The task is to pick, from 14 crystals of space group Pnma, the one whose minimum direct gap is 5.720 eV within 0.200 eV. We work through the candidates one by one, using PBEsol in VASP.

From earlier calculations, we already know the mean nearest-neighbour distance of each candidate. They are listed here.

| candidate | mean nearest-neighbour distance (Å) |
|---|---|
| ZnSnO3 | 2.0156 |
| LaScS3 | 2.5859 |
| BiF3 | 2.3756 |
| LiAgTe | 2.7403 |
| PbF2 | 2.4323 |
| SiO2 | 1.6536 |
| CsPbI3 | 3.2933 |
| La3NbO7 | 2.1462 |
| Ba2SiO4 | 1.9256 |
| TlAgSe | 2.8145 |
| KPbBr3 | 3.0592 |
| NaMgF3 | 2.0443 |
| MgInBr3 | 2.7432 |
| Li3NbO4 | 1.8847 |

Earlier results tell us something helpful about crystals of space group Pnma: those with a larger mean nearest-neighbour distance mostly have a smaller minimum direct gap. We let this guide the search.

First up is KPbBr3, for which we obtain 3.303 eV. Too low. The next candidate should have a smaller mean nearest-neighbour distance, so we take PbF2, at 2.4323 Å, and get 4.451 eV. A linear estimate from the last two results suggests a mean nearest-neighbour distance of about 1.7393 Å. Among the crystals still left, SiO2 is nearest, at 1.6536 Å. Its result is 5.649 eV. We are now close enough to the target of 5.720 eV, and this crystal is the one we wanted.